### Which biaxial strain in the (001) plane yields the wanted minimum direct gap in GeO2 (rutile)

Which biaxial strain in the (001) plane gives GeO2 (rutile) a minimum direct gap of 1.139 eV? A deviation of up to 0.006 eV is accepted. The minimum direct gap is calculated with PBE in the unnamed plane-wave code. The available settings are 0, +0.8, +1.6 and +2.4 %. No others can be computed.

At 0 %, the result is 1.227 eV. The result is too high, and the first run sat at the edge of the range. So only one direction is left. Running +0.8 % gives 1.177 eV. The linear estimate from the last two runs is about +1.41 %. We take +1.6 %, the nearest available, and obtain 1.139 eV. Close enough to the target of 1.139 eV. The search ends after three runs.

The following table gathers the runs above in the order made.

```
strain (%)  minimum direct gap (eV)
0                             1.227
0.8                           1.177
1.6                           1.139
```